# TiO2 (rutile): setting the in-plane stress by means of biaxial strain in the (001) plane

This section describes a search for the biaxial strain in the (001) plane that brings the in-plane stress of TiO2 (rutile) to 8.92 GPa, within 1.00 GPa. All runs use PBE in VASP 6.6.1. Runs can be carried out at -3, -1.5, +1.5 and +3 % only.

At -1.5 %, the starting point, the calculation returns -5.33 GPa.

With the value too low, the relation that more stretching needs more tensile stress determines the side on which to continue. The run at +3 % returns 8.72 GPa.

This is sufficiently close to 8.92 GPa, and the search concludes at this point.